**Matching a target longitudinal speed of sound within a set of crystals of space group Pmm2 that contain ruthenium**

Sought: which of 9 crystals of space group Pmm2 that contain ruthenium has a longitudinal speed of sound of 4.819 km/s, within 0.050 km/s. The longitudinal speed of sound is calculated with PET-OMat-S in UPET 0.3.1, one candidate at a time.

The candidates, with their known mean atomic mass:

| candidate | mean atomic mass (u) |
|---|---|
| CoNiPtRu | 103 |
| CuAuPtRu | 139 |
| Ru5Mo3 | 99 |
| CrRu6Mo | 94 |
| Al4Ni2IrRu | 65 |
| CoRhRu2 | 91 |
| NbCo2Ru | 78 |
| NiPdPtRu3 | 111 |
| MnCo2Ni4Ru | 64 |

The choice was guided by earlier results for crystals of space group Pmm2 that contain ruthenium: where the mean atomic mass is higher, the longitudinal speed of sound is mostly lower.

For Ru5Mo3, taken first, the longitudinal speed of sound is 6.055 km/s.

Above target, so the next candidate has a higher mean atomic mass: CuAuPtRu at 139 u, giving 4.058 km/s.

Too low. Next comes NiPdPtRu3, whose mean atomic mass is lower (111 u). Result: 5.526 km/s.

Result of the search: no match. The mean atomic mass of the wanted crystal is bounded by the results so far and by the search rule to the range from 111 u to 139 u. The untried candidates include no crystal in this range. The closest value, 5.526 km/s, was obtained for NiPdPtRu3.